The aim was an in-plane stress of 0.435 GPa for Cd2Hg2Te3S (Pm), within 0.080 GPa, by varying the biaxial strain in the (100) plane. Calculations used PET-OMAD-S+D3(BJ) in UPET. Only -2.4, -1.2, +1.2 and +2.4 % are available as settings for the runs.

A first calculation at −2.4 % yields −0.860 GPa.

It is known that more stretching needs more tensile stress. The result so far was too low, so the next setting was −1.2 %. This gave −0.421 GPa.

A straight line through the last two runs points to about +1.1 %. The run at +1.2 %, the nearest setting, gives 0.402 GPa.

The target was 0.435 GPa, and this result is within the tolerance. The search ended after three runs.